## The lattice thermal conductivity at 300 K of crystals of space group Amm2 that contain arsenic and the search for a specified value

Calculations with PET-MAD-S 1.6, performed in UPET for one candidate at a time, are used to find which of 8 crystals of space group Amm2 that contain arsenic has a lattice thermal conductivity at 300 K of 43 W/(m K) to within 1 W/(m K).

The candidates are listed below together with their mean atomic mass, which is known beforehand.

```
candidate    mean atomic mass (u)
In4Sb3As                   112.44
Al4SbAs3                    56.81
Ga4SbAs3                    78.18
Ga4Sb3As                    89.89
Al4Sb3As                    68.52
In4SbAs3                   100.73
Ga3AlAs4                    66.98
Al2Ga2SbAs3                 67.49
```

The choice of candidates is guided by earlier results for crystals of space group Amm2 that contain arsenic, in which a higher mean atomic mass mostly accompanies a lower lattice thermal conductivity at 300 K.

In4SbAs3 is calculated first. Its lattice thermal conductivity at 300 K is 12 W/(m K). Since the result is too low, the search moves to a lower mean atomic mass. The candidate Ga3AlAs4, whose mean atomic mass is 66.98 u, gives 32 W/(m K). This is too low, so a crystal with a lower mean atomic mass is taken next. The choice is Al4SbAs3, with a mean atomic mass of 56.81 u, and it gives 43 W/(m K). This crystal therefore meets the target of 43 W/(m K), and the search concludes after three runs.